A search among crystals of space group I4/mmm for a prescribed maximum instantaneous d-shell moment

The target is a maximum instantaneous d-shell moment of 2.14 μB, within 0.10 μB, among 10 crystals of space group I4/mmm. The maximum instantaneous d-shell moment is obtained for one candidate at a time from PBEsol+DMFT calculations in w2dynamics. The crystal structures used here had previously been relaxed with PBEsol. The DMFT results are for the paramagnetic state at 600 K.

For each candidate, the maximum lasting d-shell moment has been obtained in earlier calculations. These values are as follows.

| candidate | max. lasting moment of a d shell (μB) |
|---|---|
| Co8Pt | 0.7 |
| Fe2NiPd5 | 2.9 |
| NiPt2 | 0.4 |
| InCo4Sn2Sb | 0.2 |
| Ba2MnCu2Se2O2 | 4.7 |
| Cr2Pd5Pt | 4.0 |
| HfAlPd2 | 0.0 |
| V8Cr | 0.3 |
| Lu2CuO4 | 0.2 |
| MnGaNi2 | 3.3 |

The choice is guided by earlier results for crystals of space group I4/mmm, in which those with a larger maximum lasting d-shell moment mostly also have a larger maximum instantaneous d-shell moment.

The first candidate is Cr2Pd5Pt, whose maximum instantaneous d-shell moment comes out as 4.11 μB. Since the value is too high, a candidate with a smaller maximum lasting d-shell moment follows, namely Co8Pt with 0.7 μB. The calculation gives 1.62 μB. As the value falls short of the target, the next candidate is chosen with a larger maximum lasting d-shell moment. This is Fe2NiPd5 (2.9 μB), which yields 3.06 μB. After three runs, no crystal satisfying the criterion has been found. The results obtained and the rule that directed the search indicate a maximum lasting d-shell moment in the range from 0.7 μB to 2.9 μB for the wanted crystal. No candidate that has not yet been tried lies in this range. The nearest value recorded is 1.62 μB, for Co8Pt.